## Determining the thickness of a film with (110) faces needed for a given electron affinity of PbTe (rock salt)

Here the aim is to adjust the thickness of a film with (110) faces until the electron affinity of PbTe (rock salt) comes within 0.01 eV of 3.92 eV. Each run is a calculation with r2SCAN+rVV10 in the unnamed code. In the present case, a calculation can be run at 4.5, 9, 13.5 and 18.1 Å only.

At 13.5 Å, the calculated value is 3.89 eV. The result falls short of the target. With only one point, the right direction is unknown, so a second calculation follows at 4.5 Å. It gives 3.51 eV. That step moved away from the target. The next run is therefore on the other side, at 18.1 Å, and gives 3.92 eV. The result meets the target of 3.92 eV within the tolerance, and no further runs are needed.